# Matching a desired formation energy across crystals that contain selenium

The question here is which of 12 crystals that contain selenium has a formation energy of −1.755 eV/atom, within 0.060 eV/atom, with the formation energy calculated for one candidate at a time at the PET-MAD-S 1.6 level in UPET. The following table records the mean atomic mass, already known for every candidate.

| candidate | mean atomic mass (u) |
|---|---|
| SrLi4Se2Cl2 (P4/mmm) | 38.2 |
| Hg5SeS4 (R3m) | 121.0 |
| Zn3Te2Se (I-4m2) | 88.4 |
| PdPt2Se3 (Cmc2_1) | 122.2 |
| Be3Cd4Te6Se (Cm) | 94.4 |
| CsK3Se6 (Cm) | 72.4 |
| Zn5Cd2Se7 (R3m) | 78.9 |
| Sn3TeSe2 (C2/c) | 106.9 |
| Hg3Te2Se (I-4m2) | 156.0 |
| Zr4Se3S5 (P1) | 63.5 |
| Mg2Zn2TeSe3 (P3m1) | 68.0 |
| Zn3Te2Se (C2/m) | 88.4 |

Since earlier results for crystals that contain selenium show that those with a higher mean atomic mass mostly have a higher formation energy, the mean atomic mass of each candidate offered a guide to where its formation energy would lie.

Hg3Te2Se is taken as the first candidate and yields −0.220 eV/atom. Because the last value is too high, Mg2Zn2TeSe3 is chosen next for its lower mean atomic mass of 68.0 u, yielding −1.030 eV/atom. Too high a result leads next to SrLi4Se2Cl2, whose mean atomic mass of 38.2 u is lower, and the calculation gives −1.765 eV/atom. This value matches the target of −1.755 eV/atom within the tolerance, so this crystal is the one sought.